Which biaxial strain in the (0001) plane gives GaAlN2 (P3m1) the minimum direct gap we want

Here's the question. At what biaxial strain in the (0001) plane does the minimum direct gap of GaAlN2 (P3m1) reach 2.717 eV, within 0.005 eV? We answer it with PBE+D3 calculations in VASP. Runs are possible at -2, -1, 0, +1 and +2 %. That's the full list.

Start with -2 %. It comes out at 2.728 eV. The first run used the extreme setting. Its value came out too high. That leaves one direction. We try -1 % and get 2.715 eV. This one is within the tolerance. So we are finished. It took two runs.